We searched 9 crystals that contain hafnium for a longitudinal speed of sound of 7.1 km/s (within 0.1 km/s). The longitudinal speed of sound of each candidate was computed in turn with SevenNet-l3i5 in SevenNet 0.13.0.

We start from the mean nearest-neighbour distance values of the candidates, which earlier calculations have already provided.

| candidate | mean nearest-neighbour distance (Å) |
|---|---|
| Ba2HfGeO6 (P4/mmm) | 2.1673 |
| ZrHfGe2O8 (I-4m2) | 1.8268 |
| HfMoCN (P4/mmm) | 2.2024 |
| HfCo3 (Cu3Au type) | 2.6363 |
| BaCaHf2O6 (P4/mmm) | 2.2456 |
| HfIn2SiO7 (Cm) | 1.8466 |
| ZrHfGe2O8 (P-1) | 1.9410 |
| Hf3Co3Si2Ge (P-6) | 2.5133 |
| Hf2TiNbO8 (Cmm2) | 2.0438 |

Earlier results for crystals that contain hafnium show that those with a larger mean nearest-neighbour distance mostly have a lower longitudinal speed of sound, and we use this to guide the choice among them.

1. The search starts with HfMoCN, which gives 6.2 km/s.
2. To bring the result up, we pick a crystal with a smaller mean nearest-neighbour distance, namely ZrHfGe2O8 (P-1) (1.9410 Å), and obtain 7.1 km/s.

This is close enough to 7.1 km/s to satisfy the tolerance, and we take this crystal as the result.